We want to find the share of P replaced by N at which AlGa2InP4 (P-42m) has a lattice parameter c of 4.834 Å, give or take 0.040 Å. The runs use MACE-MPA-0 in MACE 0.3.16. The set of settings that can be run is fixed to 0, 25, 50 and 75 %.

At 50 %, the first calculation comes out at 5.036 Å. We are above the target, but one run does not give us a slope. At 0 %, the next run gives 5.643 Å. The last two results, joined by a straight line, point to about 67 %. Running at the nearest available setting, 75 %, gives 4.848 Å. This is within the tolerance of the target, so the search stops here.